### Crystals that contain platinum with a chosen mean nearest-neighbour distance

This entry searches 12 crystals that contain platinum for one with a mean nearest-neighbour distance of 2.11 Å, within 0.02 Å. Each candidate is calculated in turn with CHGNet 0.3.0 in the chgnet package. To guide the choice, the mean atomic mass is known for all candidates:

\begin{tabular}{lrr}
\hline
candidate & structure & mean atomic mass (u) \\
\hline
K2PtC2 & P-3m1 & 59 \\
FeCo2Pt & P2/m & 92 \\
LaPt5 & P6/mmm & 186 \\
YPtSb & half-Heusler & 135 \\
SmPtSi3 & I4mm & 86 \\
GdPtBi & half-Heusler & 187 \\
YPtBi & half-Heusler & 164 \\
NiPt & P4/mmm & 127 \\
PtIrSiGe & P2\_1/m & 122 \\
LaPtSi3 & I4mm & 84 \\
CsRbPtI6 & F-43m & 131 \\
ZnPt3 & Cu3Au type & 163 \\
\hline
\end{tabular}

Among crystals that contain platinum, a higher mean atomic mass has mostly gone with a larger mean nearest-neighbour distance in earlier results. That is a useful guide for picking the next candidate.

First up is GdPtBi, with a result of 2.95 Å.

Too high. Moving to a lower mean atomic mass, the next choice is K2PtC2 (59 u), which yields 2.11 Å.

The result falls within the tolerance, so this crystal is the answer and no more candidates need checking.